**Steering AlGa2As3 (Imm2) towards a target uniaxial stress through the strain along [010] under uniaxial stress**

Calculations with PBEsol, run in GPAW, are used to find the strain along [010] under uniaxial stress that brings the uniaxial stress of AlGa2As3 (Imm2) to 0.9 GPa, allowing 0.2 GPa either way. Only certain settings are open to the calculations here, namely -1.6, -0.8, +0.8 and +1.6 %.

A first calculation at +1.6 % comes out at 1.7 GPa. Because more stretching needs more tensile stress, a value that is too high points towards -0.8 %. Running that setting yields -0.9 GPa.

A linear estimate from the last two runs points to roughly +0.86 %, so the next run is at +0.8 %, the nearest available, giving 0.9 GPa. That lies within the tolerance, and no further runs are needed.

Below, the runs are listed one by one, in the same order as they were performed.

\begin{tabular}{lr}
\hline
strain (\%) & uniaxial stress (GPa) \\
\hline
1.6 & 1.7 \\
-0.8 & -0.9 \\
0.8 & 0.9 \\
\hline
\end{tabular}